The aim is to find, among 8 crystals of space group C2/m, one with a formation energy of -1.950 eV/atom to within 0.080 eV/atom. Each candidate was calculated in turn with PBEsol in VASP 6.6.1. The mean nearest-neighbour distance of each candidate is already known from earlier calculations:

\begin{tabular}{lr}
\hline
candidate & mean nearest-neighbour distance (Å) \\
\hline
Li2AlCoO4 & 1.9401 \\
ZrVCo4Si4 & 2.3057 \\
HfNb4N5 & 2.1730 \\
MgAl4 & 2.8521 \\
CaMgSe2 & 2.6744 \\
TiTa2Nb2N5 & 2.1429 \\
NbW4 & 2.7250 \\
NbW3Si8 & 2.6178 \\
\hline
\end{tabular}

For crystals of space group C2/m, earlier results show that a larger mean nearest-neighbour distance mostly goes with a higher formation energy. The choice of candidate follows this.

Starting with ZrVCo4Si4, we obtain -0.645 eV/atom.

The result is above the target, so we moved to Li2AlCoO4, whose mean nearest-neighbour distance is smaller at 1.9401 Å. It gives -2.210 eV/atom.

Below the target, hence a larger mean nearest-neighbour distance: TiTa2Nb2N5, with 2.1429 Å, gives -1.332 eV/atom.

The closest result was -2.210 eV/atom, obtained for Li2AlCoO4. That is not close enough, as the results and the guiding rule indicate a mean nearest-neighbour distance between 1.9401 Å and 2.1429 Å, and no candidate left untried lies in that range. The search therefore closes without a result.